**The strain along [110] under uniaxial stress at which AlNi (CsCl type) attains a chosen transverse strain**

Here the question is at which strain along [110] under uniaxial stress the transverse strain of AlNi (CsCl type) comes to −0.55 % (within 0.06 %). Calculations with PET-OMat-S in UPET provide the answer. Runs are available at -2, -1, +1 and +2 % and at no other settings.

Beginning at −2 %, we find 0.65 %. The value so far is too high. Since a crystal that is stretched in one direction usually shrinks across it, the next run moved to +1 %, which gave −0.28 %. From a straight line through the last pair of results, the target should be reached near +1.9 %. The nearest setting available to us is +2 %, and it yields −0.54 %. This is within the tolerance of the target value, so the search ends here after three runs.